The target is a band gap of 0.44 eV, within 0.07 eV. There are 12 crystals of space group Imm2 to choose from. Each is calculated in turn with PBE in CP2K. The crystal structures were relaxed beforehand with another method, PBEsol. All candidates have a known mean atomic mass. The table gives these values.

```
candidate   mean atomic mass (u)
BaSrPdO3                   63.23
Al2In3As5                  77.30
Si9C                       26.48
Al3In2AsP4                 50.94
YTaO4                      55.64
HfTa3WC5                   96.52
HfTiSi2O8                  34.21
Lu2Al2SiGe                 84.10
AlGa4As5                   68.05
Al2GaAs2P                  50.75
Nb2GeS                     72.63
In3As2N                    84.72
```

Earlier results for crystals of space group Imm2 show a trend. Those with a higher mean atomic mass mostly have a smaller band gap. We use this to guide the choice. We start with In3As2N, which gives 0.00 eV. Since the value is too low, we move to a lower mean atomic mass. The candidate is Al2In3As5 (77.30 u), which gives 0.46 eV. This crystal is the one we looked for. The search ends here.